We want to find the biaxial strain in the (001) plane at which ZrO2 (P2_1/c) has a density of 5.444 g/cm³, within 0.009 g/cm³. To find it, we use calculations with MACE-MPA-0, carried out in MACE. Calculations are available only at the following settings: -1.5, -0.75, 0, +0.75 and +1.5 %.

A first run at 0 % yields 5.541 g/cm³.

The value so far is too high. Since stretching a crystal usually lowers its density, the next setting should lie on the side this indicates, so we try +1.5 %. It gives 5.448 g/cm³. This is within the tolerance of the target, so the search ends here.